Identifying a crystal of specified density among crystals that contain cadmium

This search examines 12 crystals that contain cadmium for a density of 6.14 g/cm³, with a tolerance of 0.10 g/cm³. Each candidate is calculated individually with WC, using GPAW 26.7.0.

The mean atomic mass of each candidate is already known and is listed below.

```json
[
  {"candidate": "CdCu2GeSe4", "structure": "I-42m", "mean atomic mass (u)": 79},
  {"candidate": "ZnCd2F6", "structure": "P-3m1", "mean atomic mass (u)": 45},
  {"candidate": "MgCd2Se3", "structure": "P3m1", "mean atomic mass (u)": 81},
  {"candidate": "Cd2HgTe2Se", "structure": "I-4m2", "mean atomic mass (u)": 127},
  {"candidate": "CdSiAs2", "structure": "I-42d", "mean atomic mass (u)": 73},
  {"candidate": "MgZnCdS3", "structure": "P3m1", "mean atomic mass (u)": 50},
  {"candidate": "MgCdSeS", "structure": "P3m1", "mean atomic mass (u)": 62},
  {"candidate": "CdCu2SiSe4", "structure": "I-42m", "mean atomic mass (u)": 73},
  {"candidate": "CdPbSe2", "structure": "P-4m2", "mean atomic mass (u)": 119},
  {"candidate": "SrCd2As2", "structure": "P-3m1", "mean atomic mass (u)": 92},
  {"candidate": "Cd4TeSeS2", "structure": "Pm", "mean atomic mass (u)": 90},
  {"candidate": "CdPbS2", "structure": "Pmn2_1", "mean atomic mass (u)": 96}
]
```

Since earlier results for crystals that contain cadmium show a higher density mostly where the mean atomic mass is higher, the candidates are chosen with this in view. The first calculation, for CdSiAs2, gives 5.08 g/cm³. The value is below the target. A higher mean atomic mass is therefore sought, and CdPbS2 (96 u) is calculated next, giving 6.76 g/cm³. The last two results, joined by a straight line, point to a mean atomic mass of about 88 u. Calculation for the nearest remaining candidate, Cd4TeSeS2 with 90 u, returns 5.42 g/cm³. A straight line through the last two results puts the target at a mean atomic mass of about 93 u. Of the remaining candidates, SrCd2As2 comes closest, at 92 u, and gives 6.13 g/cm³. Accordingly, this is the crystal sought, and the search is concluded.